We are looking for a crystal among 10 crystals of space group Amm2 with an effective electron mass of 0.935 mₑ, give or take 0.030 mₑ. Each candidate is calculated in turn with PBEsol in VASP 6.6.1. Here is the band gap of each candidate, taken from earlier calculations.

```
candidate,band gap (eV)
ZnCdSi4O10,2.7
CaZn2CdO4,0.8
Zr3HfS8,0.7
BaPb3HF7,3.4
Ba2ZrTiO6,2.7
Nb6PbO16,1.7
Mg2CrWO8,2.6
Ga2In2AsP3,0.6
Li8SiSnO8,3.3
Mg3CdO4,1.7
```

Among crystals of space group Amm2, a larger band gap has mostly gone together with a larger effective electron mass in earlier results, which helps guide the choice here.

1. Our first calculation is for Li8SiSnO8. The result is 0.652 mₑ.
2. That is too low, so we pick a crystal with a larger band gap next: BaPb3HF7, whose band gap is 3.4 eV. It gives 0.946 mₑ.

This is close enough to the target of 0.935 mₑ, so the search ends with this crystal after two runs.